### Search among sheets that contain selenium for a target minimum direct gap

The task is to find which of 12 sheets that contain selenium has a minimum direct gap of 1.25 eV, within 0.05 eV. The minimum direct gap is calculated for one candidate at a time with rev-vdW-DF2 in CP2K. Values of mean nearest-neighbour distance for each candidate, from earlier calculations, are listed below.

<table>
<tr><th>candidate</th><th>form</th><th>mean nearest-neighbour distance (Å)</th></tr>
<tr><td>BiSbAs2Te3Se3</td><td>single layer</td><td>2.801</td></tr>
<tr><td>NbReSe4</td><td>single layer</td><td>2.544</td></tr>
<tr><td>In2BiSbTe3Se3</td><td>single layer</td><td>2.810</td></tr>
<tr><td>PtSnSe3S</td><td>single layer</td><td>2.523</td></tr>
<tr><td>WSeS</td><td>3 layers</td><td>2.460</td></tr>
<tr><td>Sn2SeS3</td><td>single layer</td><td>2.639</td></tr>
<tr><td>PbBi2Se4</td><td>2 layers</td><td>2.987</td></tr>
<tr><td>Sn2Se3S</td><td>single layer</td><td>2.697</td></tr>
<tr><td>BiSbSe3</td><td>3 layers</td><td>2.909</td></tr>
<tr><td>W2SeS3</td><td>single layer</td><td>2.434</td></tr>
<tr><td>Hf3TiSe8</td><td>single layer</td><td>2.627</td></tr>
<tr><td>GaInTeSe</td><td>single layer</td><td>2.662</td></tr>
</table>

The selection uses a trend from earlier results for sheets that contain selenium: where the mean nearest-neighbour distance is larger, the minimum direct gap is mostly smaller.

For Sn2SeS3, the first candidate, the calculated minimum direct gap is 1.08 eV.

Since the value is below the target, NbReSe4 is chosen next for its smaller mean nearest-neighbour distance of 2.544 Å. It yields 1.28 eV.

This crystal is the one sought, and the search ends.